This example shows how to search for the share of Se replaced by S that brings the film height of In2TeSe (single layer) to 5.855 Å, within 0.006 Å. Each run is an r2SCAN calculation in VASP. Only the following settings are available for the runs: 0, 33.3, 66.7 and 100 %.

The first run, at 33.3 %, gives 5.827 Å. Too low, then. One run alone does not show the direction, so we also run at 0 %, which gives 5.771 Å. The last step went the wrong way, so we try 100 %, on the other side. It gives 5.892 Å. Fitting a straight line to the last two runs puts the target at about 69 %. Running at the nearest available setting, 66.7 %, we obtain 5.854 Å. That falls within the tolerance, and the search is complete.

The runs discussed above are collected in the table below, in the order in which they were carried out.

| share replaced (%) | height (Å) |
|---|---|
| 33.3 | 5.827 |
| 0 | 5.771 |
| 100 | 5.892 |
| 66.7 | 5.854 |